The task in this entry is to find the share of Sb replaced by As at which the lattice parameter b of AlGaIn2Sb4 (Pmm2) comes to 8.31 Å, with a tolerance of 0.03 Å. I use PBEsol in VASP. Only the settings 0, 25, 50, 75 and 100 % are open to calculation.

The first run, at 50 %, gives 8.68 Å. This lies too high, but from one point I cannot tell which way the setting should move. A second run at 25 % gives 8.84 Å. The direction was wrong. At 75 %, on the opposite side, the result is 8.45 Å. From the last two runs, a straight line points to about 93 %. At 100 %, the nearest available setting, the result is 8.31 Å. With this value inside the tolerance, the search is complete after four runs.